**Searching point defects in crystals that contain gold for a chosen change in volume per atom**

Out of 15 point defects in crystals that contain gold, which one comes to a change in volume per atom of −0.99 %, within 0.10 %? We check the candidates one after another with PET-MAD-S 1.6 in UPET.

Previous calculations provide a starting point: the distance to the site's neighbours of each candidate, shown here.

```
candidate	crystal structure	defect	mean distance to neighbours (Å)
ZnAu	CsCl type	6.25% In	2.8543
Ba3Zn2Au2P4	P-3m1	Ga-doped, cell of 44 atoms	2.5030
Hf2Au	I4/mmm	Ti-doped, −0.75% biaxial strain in the (001) plane, cell of 27 atoms	3.0403
Mg4Ag3Au	Im-3m	Cu-doped, cell of 32 atoms	2.7782
Zr3Au	Pm-3n	In-doped, cell of 32 atoms	3.1209
Cu3AuSn4	P2/m	In-doped, cell of 32 atoms	2.7681
Al5AuW2	P4/mmm	Li-doped, cell of 32 atoms	2.7096
In2Au2BiSb	P-4m2	12.5% Sn	2.8591
CuAu2Sn3	P6_3/mcm	25% Ag	2.8130
ZnAu2SnTe4	I-42m	In-doped, cell of 32 atoms	2.8123
Ta3Au	Pm-3n	25% Zn	2.8246
AgAu2Sn	P-6m2	As-doped, cell of 32 atoms	2.6714
ThAl2Au2	P4/nmm	Cu-doped, cell of 30 atoms	2.4774
Au5Sb	R32	Pb-doped, cell of 24 atoms	3.0418
NaAu2	cubic Laves	25% Pt	2.7315
```

Among point defects in crystals that contain gold, a larger distance to the site's neighbours has mostly gone together with a larger change in volume per atom in earlier results. That helps decide which candidate to try. Our first calculation, for In-doped Cu3AuSn4, gives −0.13 %. The result is above the target, so we turn to a crystal with a smaller distance to the site's neighbours, namely As-doped AgAu2Sn (2.6714 Å), which gives −1.09 %. With this result, the search is over: this is the crystal we wanted, found after two runs.